### Volume per atom of MgGeO3 (Cmcm) as a function of strain along [010] under uniaxial stress

The aim was to find the strain along [010] under uniaxial stress that brings the volume per atom of MgGeO3 (Cmcm) to 9.541 Å³, within 0.008 Å³. I calculated it with optB88-vdW in VASP. Calculations are possible at 0, +0.75, +1.5 and +2.25 % only, and at no other setting.

A first calculation at 0 % gives 9.447 Å³. The current value is too low. From physics, stretching a crystal usually gives it more volume. The next setting is therefore +0.75 %, and there the value is 9.496 Å³.

A straight line through the two latest runs points to about +1.44 %. The nearest available setting is +1.5 %, where I obtained 9.546 Å³. This is within the tolerance, so I ended the search here.